Calculations with VASP 6.6.1 at the LAK level are employed to determine the biaxial strain in the (0001) plane at which the mean nearest-neighbour distance of InAlN2 (P3m1) equals 1.965 Å within 0.001 Å. It should be kept in mind that the available settings are limited to -0.5, 0, +0.5 and +1 %.

The opening run is made at +1 % and returns 1.968 Å. The result so far was too high, and since stretching a crystal usually moves its atoms apart, the next run used +0.5 %, which gave 1.965 Å. The result is therefore close enough to the target, and the search concluded after two runs.